# Selecting a crystal from the crystals that contain indium by its band gap

The aim was to identify, among 10 crystals that contain indium, a crystal whose band gap is 2.072 eV to within 0.060 eV, with each candidate calculated in turn by WC in Quantum ESPRESSO. Structural relaxation preceded these calculations and was done with PBEsol.

Each candidate's mean atomic mass, known in advance, is listed below.

| candidate | mean atomic mass (u) |
|---|---|
| In3As2P (Imm2) | 87.55 |
| In2SbAs (P-4m2) | 106.58 |
| Sc3AlInN5 (R3m) | 34.67 |
| In3Sb2P (P3m1) | 103.16 |
| AlInAs2 (R3m) | 72.91 |
| YSc2In3N6 (P3m1) | 50.61 |
| Sc2GaInO6 (P-3m1) | 37.04 |
| ScAl2InSe6 (R3) | 68.76 |
| Al3InP4 (P-43m) | 39.96 |
| InTlS2 (R-3m) | 95.83 |

Earlier results for crystals that contain indium show that those with a higher mean atomic mass mostly have a smaller band gap. This guides the choice among the candidates.

A first calculation for YSc2In3N6 gives 1.138 eV. With the result below the target, we turned to Sc2GaInO6, whose mean atomic mass of 37.04 u is lower, and found 2.107 eV. With this result, the search has found the crystal it was looking for, after two runs.